Solving for isotropic strain at a prescribed shortest interatomic distance of TiAl3 (I4/mmm)

Target: a shortest interatomic distance of 2.879 Å within 0.008 Å for TiAl3 (I4/mmm). Variable: isotropic strain. Calculations: PBE, the unnamed code. Only the settings 0, +0.98, +1.1, +3.5, +4.74 and +5.74 % are available for calculation.

Starting at +3.5 %: 2.816 Å. Result so far: too low. Known relation: stretching the lattice lengthens the bonds. Next setting accordingly: +4.74 %. Value: 2.850 Å. A straight line through the last two runs reaches the target at about +5.80 %. The nearest available setting is +5.74 %, which gives 2.877 Å. This is close enough to the target, and the search ends here after three runs.